Choosing pressure to set the minimum direct gap of Ba2SnO4 (I4/mmm)

At which pressure does the minimum direct gap of Ba2SnO4 (I4/mmm) reach 3.32 eV, within 0.02 eV? I answer this with PBEsol calculations in VASP. Runs are available at 0, 1.5, 3 and 4.5 GPa and at no other settings.

My first run is at 0 GPa. It gives 3.13 eV.

My first run used the setting at one end of the range, and its result came out too low. That leaves only settings on one side, so I ran 3 GPa next, which gives 3.33 eV.

It matches the target of 3.32 eV within the tolerance. Search complete.